This search looked for the pressure at which Ta2O5 (I4/mmm) had a lattice parameter c of 9.341 Å, within 0.010 Å. All runs used PBE in VASP 6.6.1. Only the settings 0, 1.5, 3, 4.5 and 6 GPa were accessible to the calculations.

The first run, at 3 GPa, gave 9.489 Å.

The result was too high, and it is known that pressure usually shortens the lattice parameters. The search therefore moved to 6 GPa, which gave 9.343 Å. The value fell within the tolerance around the target of 9.341 Å, which ended the search.